A survey of crystals that contain cadmium for a chosen band gap

The aim is to identify one of 11 crystals that contain cadmium with a band gap of 0.4 eV, accurate to 0.1 eV, and PBE calculations in FLEUR MaX-R8.1 are carried out candidate by candidate. All crystals were first relaxed at the LDA level, and these structures were then used throughout. The following table records the mean atomic mass, already known for every candidate.

```
candidate,mean atomic mass (u)
Zn3CdTe2SeS (P3m1),84.35
Zn4CdSe2S3 (R3m),62.81
HgCdTe2 (P4/mmm),142.05
ZnCdHgS3 (Imm2),79.09
Cd5Te3Se2 (R-3m),110.28
Zn5CdS6 (P3m1),52.64
MgCdSe2 (P3m1),73.66
Mg2Zn3CdSe6 (P31m),69.25
CdS (rock salt),72.23
CdSiBi2 (P3m1),139.61
CdZnS2 (P-4m2),60.48
```

Among crystals that contain cadmium, earlier results indicate that a higher mean atomic mass mostly goes together with a smaller band gap, which served as a guide in selecting the next candidate. Beginning with Zn3CdTe2SeS, one obtains a band gap of 0.0 eV. The value lies below the target, which points to a candidate whose mean atomic mass is lower. For CdS, with 72.23 u, the result is 0.2 eV. Joining the last two results by a straight line suggests a mean atomic mass near 60.11 u. The nearest remaining candidate is CdZnS2, with 60.48 u, for which the result is 1.6 eV. A straight line through the last two points indicates a mean atomic mass of about 70.55 u, and Mg2Zn3CdSe6, whose mean atomic mass of 69.25 u is the nearest among the rest, returns 1.6 eV. In this case the search was unsuccessful. Its guiding rule and the data gathered indicate that the wanted crystal would have a mean atomic mass between 69.25 u and 72.23 u. Because no untested candidate lies within that interval, the search stopped at this point, with CdS's value of 0.2 eV as the nearest result.